**On the dependence of the strain normal to the plane of ScInCu2O4 (P-3m1) on biaxial strain in the (0001) plane**

At which biaxial strain in the (0001) plane does the strain normal to the plane of ScInCu2O4 (P-3m1) reach -1.63 %, within 0.20 %? Calculations with MACE-MPA-0 in MACE 0.3.16 are used to answer this. Calculations are available at -3, -1.5, +1.5 and +3 % and at no other settings.

Starting at +1.5 % gives a value of -0.81 %. It is known that a crystal that is stretched in a plane usually gets thinner across it. Given a value that is too high, the search turns to +3 %, where the result is -1.64 %. That is close enough to the target of -1.63 %, so no further run is needed. Between the calculated points, interpolation gives about +2.98 % as the setting for exactly -1.63 %.